We searched 10 crystals of four elements for one with an effective hole mass of 1.700 mₑ (within 0.060 mₑ). Candidates were calculated one after another with PBE+D3(BJ) in VASP 6.6.1. All calculations started from structures that had been relaxed with PBEsol. Each candidate's band gap had been calculated earlier. These values are given below.

```
candidate,band gap (eV)
Mg3Zn2CdO6 (P3m1),1.640
MgZn2CdS4 (P3m1),1.923
GaBSbAs (R3m),0.621
Al2GaSb2As (Imm2),0.570
CsRbPb2F6 (P4/mmm),2.788
La4AlGa3O12 (R-3),4.240
Al3SbAsP (Pmm2),0.691
CsCSN (Pnma),4.251
LiAgSe3C (Cc),0.780
MgZn3TeS3 (P3m1),0.410
```

We used a trend from earlier results for crystals of four elements: those with a larger band gap mostly have a larger effective hole mass.

We started with Mg3Zn2CdO6, which gave 1.123 mₑ. This was too low, so a crystal with a larger band gap came next: MgZn2CdS4, whose band gap is 1.923 eV. It gave 0.526 mₑ. Against the rule of thumb, MgZn2CdS4 took the result further from the target. The band gap alone did not decide it, and we continued. Since the result was too low, we chose La4AlGa3O12, with a larger band gap (4.240 eV). Its result was 1.732 mₑ. So this was the crystal in question, found after three runs.